### Adjusting biaxial strain in the (0001) plane to reach a target volume per atom in W6Mo (R-3)

Calculations at the EAM level in LAMMPS 22 Jul 2025 are used here to find at which biaxial strain in the (0001) plane the volume per atom of W6Mo (R-3) equals 16.478 Å³, within 0.050 Å³. At present, the calculations can be carried out at 0, +1.5, +3 and +4.5 % only.

At +1.5 %, the first result is 16.163 Å³. The value so far is too low. Because stretching a crystal usually gives it more volume, the next run uses +3 %, which gives 16.488 Å³. Here the result falls within the tolerance around the target 16.478 Å³, and the search ends. For exactly 16.478 Å³, the interpolated setting is about +2.95 %.